The phonon-limited hole mobility at 300 K of crystals with the zinc-blende structure: a search for a given value

To find a crystal among 11 crystals with the zinc-blende structure with a phonon-limited hole mobility at 300 K of 1873 cm²/(V s), within 40 cm²/(V s), the candidates were calculated one by one with PBEsol, using Quantum ESPRESSO. Mobilities combine HSE06 bands (VASP) with GGA electron–phonon couplings (Quantum ESPRESSO). The table below lists the band gap of the candidates, as obtained in earlier calculations.

| candidate | band gap (eV) |
|---|---|
| BN | 4.349 |
| ZnS | 2.095 |
| AlN | 3.185 |
| ZnSe | 1.245 |
| BSb | 0.664 |
| SnC | 0.812 |
| AlSb | 1.141 |
| ZnTe | 1.267 |
| GaN | 1.724 |
| GaSb | 0.000 |
| MgTe | 2.351 |

Earlier results for crystals with the zinc-blende structure showed that those with a larger band gap mostly had a lower phonon-limited hole mobility at 300 K, and this guided the choice of candidates. The search began with ZnS, which gave 47 cm²/(V s). The value fell short of the target, and BSb, whose band gap of 0.664 eV was smaller, was calculated next. It gave 1858 cm²/(V s). It was thus the crystal the search had aimed at, and no further candidates were examined.